# Identification of a crystal with a specified band gap among crystals of three elements

The task was to find which of 16 crystals of three elements has a band gap of 3.69 eV, within 0.10 eV. The band gap was calculated for one candidate at a time with PBEsol+D3 in PySCF 2.15.1. The structures were not relaxed in these runs. They had been relaxed earlier with PBEsol. The mean atomic mass was known for each candidate in advance:

| candidate | structure | mean atomic mass (u) |
|---|---|---|
| K4ZnP2 | R-3m | 40.5 |
| Al3SbAs2 | I-4m2 | 58.8 |
| Cd2TeS | P3m1 | 96.1 |
| HgCdTe2 | R3m | 142.1 |
| Zn2SeS | Cm | 60.4 |
| In2AsP | P3m1 | 83.9 |
| Al3SbP2 | I-4m2 | 44.1 |
| HgCdSe2 | R3m | 117.7 |
| In4AsP3 | Amm2 | 78.4 |
| Al8Sb7As | Fmm2 | 71.4 |
| Cd3HgTe4 | P3m1 | 131.0 |
| GaAlP2 | P3m1 | 39.7 |
| LiAlH4 | P-43m | 6.3 |
| CsKI2 | P4/mmm | 106.5 |
| GaInSb2 | P-4m2 | 107.0 |
| KSbS2 | C2/c | 56.2 |

The candidates were ordered using a trend found in earlier results for crystals of three elements: those with a higher mean atomic mass mostly had a smaller band gap.

1. The search started with Cd3HgTe4, which gave 0.21 eV.
2. With the result too low, the search moved to a lower mean atomic mass: LiAlH4 (6.3 u), which gave 3.63 eV.

This crystal fulfilled the target, 3.69 eV, and the search ended after two runs.